Among 15 crystals of space group P4mm, we look for a minimum direct gap of 1.279 eV, within 0.100 eV, by computing one candidate at a time with PBE+D3(BJ) in GPAW 26.7.0. For each candidate, the formation energy is known from earlier calculations, as the following table shows.

| candidate | formation energy (eV/atom) |
|---|---|
| SrZrI2O2 | −2.56 |
| SrCa2SnF8 | −3.32 |
| AgSbO2 | −0.66 |
| KNbSb2O6 | −1.71 |
| NaBiO2 | −1.28 |
| Sr2SnPbF8 | −3.08 |
| MgSn5O6 | −1.49 |
| ScCuI2F2 | −2.04 |
| BaZrI2O2 | −2.48 |
| CaZrI2O2 | −2.59 |
| CdPb3O4 | −1.01 |
| Ca2CdSnCl8 | −1.67 |
| Mg2CdSn3O6 | −1.51 |
| KYScTaO6 | −3.08 |
| CaSnO2 | −2.03 |

The choice of candidates follows a trend seen in earlier results for crystals of space group P4mm. In these, a higher formation energy usually comes with a smaller minimum direct gap.

1. We start with Mg2CdSn3O6 and obtain a minimum direct gap of 0.815 eV.
2. The result lies below the target, which points to CaSnO2 with its lower formation energy of −2.03 eV/atom. It yields 1.749 eV.
3. From a straight line through the two most recent results, the target corresponds to a formation energy of about −1.77 eV/atom. The closest remaining crystal is KNbSb2O6 (−1.71 eV/atom), with a result of 1.254 eV.

This crystal fulfils the criterion, which concludes the search.